Here is a search problem. Which of these 14 crystals that contain calcium has a Young's modulus of 153.9 GPa to within 7.0 GPa? We answer it with MACE at the MACE-MPA-0 level, one candidate after another. The table below lists the volume per atom of each candidate, known from earlier calculations.

| candidate | volume per atom (Å³) |
|---|---|
| CaZrSO2 (P4/mmm) | 17.711 |
| Ca3MgSe4 (Imm2) | 30.569 |
| SrCaZr2O6 (Pmm2) | 14.897 |
| CaHfSi2 (Amm2) | 19.343 |
| CaMg4Ta (P-6m2) | 24.016 |
| CaHf2PbO6 (P4/mmm) | 14.086 |
| Ca2GaOsO6 (Fm-3m) | 11.945 |
| CsCa4AsO3 (P-6m2) | 26.194 |
| Ca3PbO (Pm-3m) | 23.620 |
| CaGeBP (P4/nmm) | 18.578 |
| CaTiSO2 (P4/mmm) | 14.831 |
| CaTiAl2O6 (P4/mmm) | 9.793 |
| CaPt3PbO8 (R3m) | 14.298 |
| Ba2CaWO6 (Fm-3m) | 15.474 |

This trend holds for crystals that contain calcium in earlier results: a larger volume per atom mostly comes with a lower Young's modulus. It helps us decide which candidate to try.

1. We start with CaZrSO2, which gives 104.7 GPa.
2. Being below the target, the result points to a smaller volume per atom. For CaHf2PbO6 (volume per atom 14.086 Å³), the calculation gave 215.1 GPa.
3. The last two results define a straight line that meets the target at a volume per atom of around 16.096 Å³. The nearest remaining crystal is Ba2CaWO6 (15.474 Å³), which gives 152.6 GPa.

The result is close enough, so the search can stop here with this crystal.